Our question: at what biaxial strain in the (0001) plane does the volume per atom of SrMg3 (P6_3/mmc) reach 31.126 Å³, within 0.050 Å³? We answer it with r2SCAN calculations in VASP. We can only run the calculation at a fixed set of settings. These are 0, +0.75, +1.5 and +2.25 %.

We start at 0 %. The result is 30.100 Å³. We are too low at the moment. Recall that stretching a crystal usually gives it more volume. This points us to +0.75 %, which gives 30.423 Å³. Fit a straight line to the last two points. The target falls at roughly +2.38 %. So we run at +2.25 %, the nearest setting. We get 31.097 Å³. That meets the tolerance. No further runs are needed.